Screening crystals that contain strontium for a target effective hole mass

The search covered 11 crystals that contain strontium, and the aim was an effective hole mass of 0.8 mₑ, within 0.1 mₑ. The effective hole mass was obtained for each candidate in turn with PBEsol in VASP. The minimum direct gap of each candidate was known from earlier calculations and is listed in the following table.

| candidate | structure | minimum direct gap (eV) |
|---|---|---|
| SrTaNO2 | P4mm | 0.9 |
| NaSr2AsI2 | P-6m2 | 0.8 |
| SrWSe4 | I4_1/a | 0.6 |
| BaSrTi2O6 | R3m | 2.1 |
| BaSrW2O8 | I-4 | 4.4 |
| SrZr3Pb2O9 | Amm2 | 3.3 |
| SrO | CsCl type | 2.7 |
| SrCaAsI | Pmm2 | 1.0 |
| NaSrP | P4/nmm | 0.3 |
| Sr2ZnH6 | I4/mmm | 2.5 |
| SrHfAl2O6 | I-42m | 3.2 |

In choosing among the candidates, use was made of earlier results for crystals that contain strontium: those with a larger minimum direct gap had mostly shown a larger effective hole mass.

For Sr2ZnH6, the first candidate, the effective hole mass was 0.2 mₑ.

The value lay below the target. The next candidate therefore had a larger minimum direct gap: SrZr3Pb2O9, with 3.3 eV, which gave 1.7 mₑ.

By a linear estimate through the last two results, the target lay at a minimum direct gap of about 2.8 eV. Of those not yet calculated, SrO, at 2.7 eV, came closest. It gave 0.7 mₑ.

With this, the crystal in question had been found, and the search concluded.